The aim is to find the biaxial strain in the (0001) plane at which the minimum direct gap of SnSeS (P6_3mc) reaches 1.367 eV, within 0.001 eV. Calculations with r2SCAN in VASP are used to answer this. Before these calculations, the structures were relaxed with a different method, r2SCAN+D3(BJ). At settings other than 0, +1, +2 and +3 %, no runs could be done.

The search begins at 0 %, and the result there is 1.369 eV. With the first run at the limit of the range and its value too high, only the settings on the far side were left to try. +1 % came next and gave 1.367 eV. This is within the tolerance, so the search ended after two runs.